### MoP (WC type): setting the density by biaxial strain in the (0001) plane

For MoP (WC type), runs with PBE in GPAW 26.7.0 search for the biaxial strain in the (0001) plane that brings the density to 7.14 g/cm³, within 0.02 g/cm³. At settings other than -2, -1, 0, +1 and +2 %, no runs can be done.

A first calculation at 0 % returns 7.24 g/cm³. Next is +2 %, chosen because stretching a crystal usually lowers its density and the value so far is too high. It gives 7.04 g/cm³.

From the last two results, a straight line suggests roughly +1.0 %. The nearest choice is +1 %, which gives 7.14 g/cm³. This falls within the tolerance, so the search for 7.14 g/cm³ ends with three runs.

All runs described above are listed below in the order in which they were made.

| strain (%) | density (g/cm³) |
|---|---|
| 0 | 7.24 |
| 2 | 7.04 |
| 1 | 7.14 |